To find which of 10 crystals of space group P-3 that contain oxygen reaches a band gap of 5.001 eV, to within 0.060 eV, the candidates go through PBEsol calculations in Quantum ESPRESSO one at a time.

For each candidate, the table below gives its mean atomic mass, which is known beforehand.

| candidate | mean atomic mass (u) |
|---|---|
| BaLi2MgAs2O8 | 32 |
| K2Ge2Pb2O7 | 58 |
| BaAl2Si2O8 | 29 |
| K2TeO3 | 42 |
| BaSc2Si2O8 | 32 |
| BaGa2Si2O8 | 35 |
| Li14P2N6O3 | 12 |
| Mg4Ta2O9 | 40 |
| BaIn2Si2O8 | 42 |
| CsSbP2O8 | 37 |

The search is guided by earlier results for crystals of space group P-3 that contain oxygen, in which a higher mean atomic mass usually came with a smaller band gap.

We begin with BaLi2MgAs2O8. Its band gap comes out as 3.917 eV. That is too low, so the next candidate should have a lower mean atomic mass: BaAl2Si2O8, at 29 u. It gives 4.976 eV. That is close enough to the target to end the search, after two runs, with this crystal.